# Search among films that contain carbon for a target electron affinity

We searched 16 films that contain carbon for one with an electron affinity of 1.4 eV (within 0.1 eV). Candidates were calculated one after another with r2SCAN in GPAW.

The band gap of each candidate was already known from earlier calculations and is listed below.

| candidate | crystal structure | film | band gap (eV) |
|---|---|---|---|
| Ba2Li2CS(11-20) | P-6m2 | 8.3 Å | 0.3 |
| Si2GeC(110) | I-42d | 3.5 Å | 0.9 |
| NbSiC2(11-20) | R3m | 6.4 Å | 0.2 |
| SiGe2C(11-20) | P3m1 | 7.1 Å | 0.3 |
| HfC(0001) | P6_3/mmc | 11.6 Å | 0.5 |
| K2PtC2(11-20) | P-3m1 | 10.2 Å | 0.8 |
| Rb2CO3(10-11) | P6_3/mcm | 4.1 Å | 3.3 |
| LiC(100) | Immm | 5.4 Å | 3.8 |
| SiC(110) | zinc blende | 15.4 Å, H-capped | 2.1 |
| Ge5C(11-20) | P3m1 | 3.8 Å | 0.5 |
| Si2Ge2SnC(11-20) | P3m1 | 7.6 Å | 0.2 |
| WMoSi2C4(11-20) | P3m1 | 4.6 Å | 0.3 |
| Na2PdC2(11-20) | P-3m1 | 6.7 Å | 0.7 |
| KCSN(010) | Pbcm | 9.9 Å | 4.7 |
| Al2CO(11-20) | P-6m2 | 5.2 Å | 2.2 |
| TaSiC2(11-20) | R3m | 6.4 Å | 0.3 |

Earlier results for films that contain carbon showed that those with a larger band gap mostly have a smaller electron affinity. This guided the choice of candidates.

First calculated was SiGe2C(11-20), with an electron affinity of 4.6 eV. This was too high, so a crystal with a larger band gap came next: LiC(100), whose band gap is 3.8 eV. It gave 2.4 eV. Too high. The next candidate, KCSN(010), had a larger band gap of 4.7 eV and came out at 1.5 eV. It was within the tolerance, so this crystal was the one sought and the search stopped.